MnFe3 (R-3m): finding the biaxial strain in the (11-20) plane that gives the wanted density

We calculate the density of MnFe3 (R-3m) with PET-OMat-S in UPET at several values of the biaxial strain in the (11-20) plane, and stop when it reaches 8.15 g/cm³ within 0.01 g/cm³. At present the workflow accepts just the settings -1, -0.5, 0, +0.5 and +1 %.

We start at -0.5 % and get 8.31 g/cm³. The last run leaves the value too high. It is known that stretching a crystal usually lowers its density. Accordingly, the next run takes 0 %, giving 8.26 g/cm³.

By a linear estimate, the target lies at about +1.10 %. The run at +1 %, the nearest available setting, gives 8.15 g/cm³. This falls within the tolerance, which completes the search in three runs.